## Biaxial strain in the (001) plane as a control parameter for the Poisson's ratio of BAsO4 (I-4)

Calculations at the PBEsol level with Quantum ESPRESSO 7.5 were used to find the biaxial strain in the (001) plane for which the Poisson's ratio of BAsO4 (I-4) equals 0.185 to within 0.001. The search is limited to the values 0, +0.5, +1 and +1.5 %, at which calculations can be performed.

The search was started at 0 %, where 0.188 was found.

The first run sat at the edge of the available settings and exceeded the target. The search therefore moved inward to +0.5 %, where the result was 0.185. With this value, the target is reproduced within the tolerance, and the search was terminated.